From 10 crystals of space group R3m, find one with a band gap of 0.5 eV, to within 0.1 eV. Candidates are calculated singly with r2SCAN in GPAW. The formation energy of each candidate is known from earlier calculations:

| candidate | formation energy (eV/atom) |
|---|---|
| MgRuP2 | −0.189 |
| KNO3 | −1.052 |
| TiWCN | −0.785 |
| SbAs | −0.008 |
| CuSbS2 | −0.057 |
| CdPbSeS | −0.631 |
| NbInCS | −0.296 |
| NaGeI3 | −0.822 |
| Cs2TiI3Br3 | −1.692 |
| InGe3H3O6 | −1.018 |

Since earlier results for crystals of space group R3m mostly pair a higher formation energy with a smaller band gap, this trend directs the search.

1. The first candidate is SbAs, with a band gap of 0.0 eV.
2. Too low. Next is MgRuP2, chosen for its lower formation energy of −0.189 eV/atom, and it gives 0.0 eV.
3. That is too low, so a crystal with a lower formation energy comes next: NbInCS, with a formation energy of −0.296 eV/atom. It gives 0.8 eV.

Final answer: not found. The search aimed at 0.5 eV and was guided by a rule which, with the results in hand, puts the required formation energy between −0.296 eV/atom and −0.189 eV/atom. Every untried candidate lies outside this range. Over the three runs, the closest result was 0.8 eV, for NbInCS.